The task is to find the biaxial strain in the (0001) plane at which WMoS4 (R3m) has an effective hole mass of 0.570 mₑ, within 0.004 mₑ. The calculations use r2SCAN in VASP. All calculations start from structures relaxed with PBE+D3(BJ). The available settings are limited to 0, +0.75, +1.5 and +2.25 %.

The search begins at 0 %, which gives 0.630 mₑ.
At the extreme setting of the first run, the value is too high. This leaves settings on one side only. The search moves to +1.5 %. It gives 0.573 mₑ.
This lies within the tolerance. The search ends after two runs.